## Screening crystals of space group R3m by minimum direct gap

We searched 11 crystals of space group R3m for a minimum direct gap of 2.19 eV within 0.10 eV, running rSCAN in VASP on one candidate at a time. Structural relaxation had been done separately, with PBEsol. The known mean atomic mass of all candidates is given below.

<table>
<tr><th>candidate</th><th>mean atomic mass (u)</th></tr>
<tr><td>AlInP2</td><td>50.94</td></tr>
<tr><td>Cs2SiI3Cl3</td><td>86.77</td></tr>
<tr><td>Si7GeC8</td><td>22.83</td></tr>
<tr><td>Zn5Se2S3</td><td>58.10</td></tr>
<tr><td>TiSi6C7</td><td>21.46</td></tr>
<tr><td>Pb5Te2SeS2</td><td>143.43</td></tr>
<tr><td>Mg2SeS</td><td>39.91</td></tr>
<tr><td>Sr4GeTe4Se</td><td>101.25</td></tr>
<tr><td>HfTiPb2O6</td><td>73.68</td></tr>
<tr><td>CdHgS2</td><td>94.28</td></tr>
<tr><td>HgZnTe2</td><td>130.29</td></tr>
</table>

Among crystals of space group R3m, earlier results had shown that the minimum direct gap was mostly smaller where the mean atomic mass was higher. We used this to pick candidates. For the first candidate, CdHgS2, the minimum direct gap came out as 0.55 eV. The value fell short of the target, so we moved to a lower mean atomic mass and took Si7GeC8 (22.83 u), which gave 3.31 eV. The linear estimate pointed to a mean atomic mass of about 51.82 u. Among the remaining candidates, AlInP2 was nearest with 50.94 u, and it gave 2.13 eV. This was the crystal the search had been looking for, found after three runs.